Reaching a target in-plane stress in ZnO (wurtzite) by varying the biaxial strain in the (10-10) plane

Goal: an in-plane stress of 4.41 GPa for ZnO (wurtzite), within 0.40 GPa, by choosing the biaxial strain in the (10-10) plane. Method: PBEsol, run in Quantum ESPRESSO. Only the settings -2.4, -1.2, +1.2 and +2.4 % are open to us.

The first run, at +1.2 %, gives 2.21 GPa. At this point the value is too low. A known fact helps here: more stretching needs more tensile stress. It points the search toward +2.4 %. The value for +2.4 % is 4.51 GPa. This meets the target within the tolerance. The search took two runs.